This section finds the pressure that gives AlSb (R-3m) a mean nearest-neighbour distance of 3.05 Å, within 0.01 Å. All runs used PET-OMAD-S as implemented in UPET. Only 0, 2, 4 and 6 GPa are available as settings for the runs.

At 0 GPa, the result is 3.08 Å. It is known that pressure usually brings the atoms closer together. The result so far was too high, so the next setting was 4 GPa. This gave 3.02 Å. A straight line through the last two runs points to about 2.0 GPa. The run at 2 GPa, the nearest setting, gives 3.05 Å. This is within the tolerance, and the search ends.